Setting the effective electron mass of SrTi2PbO6 (Imm2) by adjusting the strain along [001] under uniaxial stress

This search targets an effective electron mass of 0.93 mₑ (within 0.01 mₑ) for SrTi2PbO6 (Imm2) by varying the strain along [001] under uniaxial stress. All runs use PBE in VASP. I could only run calculations at -1.5, 0, +1.5 and +3 %, so the answer is restricted to these settings.

At 0 %, the first calculation yields 0.82 mₑ. The value lies below the target. With only one point I cannot tell the direction, so I try +3 % next and obtain 0.93 mₑ. This matches the target of 0.93 mₑ within the tolerance, so I stopped the search after two runs.